Finding the share of Pt replaced by Ag that gives Pt (fcc) a chosen volume per atom

What share of Pt replaced by Ag gives Pt (fcc) a volume per atom of 15.322 Å³, within 0.100 Å³? r2SCAN calculations in VASP provide the answer. The choice is limited to 0, 25, 50, 75 and 100 %, since runs are possible only there.

At 25 %, the first run gives 15.650 Å³. This is too high, and one run does not show which way to go, so a second run follows at 50 %. It gives 16.212 Å³. Through the last two results, a straight line meets the target at about 10 %, so the next run is at 0 %. It gives 15.330 Å³. This meets the target of 15.322 Å³ within the tolerance after three runs.